This section searches for the thickness of a film with (10-10) faces at which ZnS (wurtzite) has a mean nearest-neighbour distance of 2.2862 Å, within 0.0020 Å. The runs use PBEsol in VASP 6.6.1. The data set covers 6.6, 9.8, 13.1 and 16.4 Å and no intermediate settings.

First, at 6.6 Å: 2.2432 Å. With the first run at an extreme setting and a result below the target, there is no room to go further out. The search continues with 13.1 Å and obtains 2.2786 Å. The last step went the right way but not far enough, so the next run goes further, to 16.4 Å. It gives 2.2870 Å. This is within the tolerance, so the search ends here.

For reference, the runs described above appear in the following table in the sequence in which they were performed.

```
thickness (Å)  mean nearest-neighbour distance (Å)
6.6                                         2.2432
13.1                                        2.2786
16.4                                        2.2870
```